Searching for a wanted volume per atom across crystals of space group P4/mmm

The task is to pick, from 13 crystals of space group P4/mmm, a crystal whose volume per atom is 11.781 Å³, give or take 0.300 Å³. Each candidate is calculated in turn with r2SCAN, using VASP.

The following table gives the mean atomic mass of each candidate. These values are known before the search begins.

```
candidate  mean atomic mass (u)
BaSnSO2                      64
Ba2NbRuO6                    56
MgZnAu6                     159
MgCd                         68
TiRuSi2                      51
YSc2AlN4                     33
AlCu                         45
Hf3Pd5                      133
MnCrSe2                      66
Pt4SiGe                     147
InAu2Bi3                    189
AlCuMo2                      71
TiAl6W                       49
```

Among crystals of space group P4/mmm, a higher mean atomic mass mostly goes together with a larger volume per atom, as earlier results show. This gives us a useful hint for choosing the next candidate.

1. We begin the search with TiAl6W. The result is 15.112 Å³.
2. The result is above the target. Moving to a lower mean atomic mass leads to YSc2AlN4, whose mean atomic mass is 33 u. The calculation gives 11.737 Å³.

Because this result is within the tolerance, this crystal is the one we were looking for.